For SrCuTeF (P4/nmm), the strain along [100] under uniaxial stress is sought at which the transverse strain comes to 0.82 % (within 0.08 %). The runs use r2SCAN+SOC in the unnamed plane-wave code. Runs are possible only at the following settings: -2.4, -1.2, +1.2 and +2.4 %.

The first run, at +2.4 %, gives -0.74 %. The result so far is too low. As a crystal that is stretched in one direction usually shrinks across it, the search moves to +1.2 %, which yields -0.38 %. The last two runs give a linear estimate of about -2.8 %. At -2.4 %, the nearest available setting, the result is 0.78 %. The target 0.82 % is met within the tolerance, and the search ends.